The target is a volume per atom of 11.906 Å³ for SiGe3C4 (P-43m), with an accepted deviation of 0.060 Å³. The required biaxial strain in the (111) plane is found from a series of LDA calculations in GPAW 26.7.0. Calculations can be performed only at -3, -1.5, 0, +1.5 and +3 %.

The first run is made at 0 % and gives 11.336 Å³. Because stretching a crystal usually gives it more volume and the current value is too low, +1.5 % is chosen for the next run. It yields 11.632 Å³. The last two runs are joined by a straight line, which meets the target at roughly +2.9 %. A run at +3 %, the nearest available setting, yields 11.933 Å³. This is within the tolerance around the target of 11.906 Å³, and the search is ended after three runs.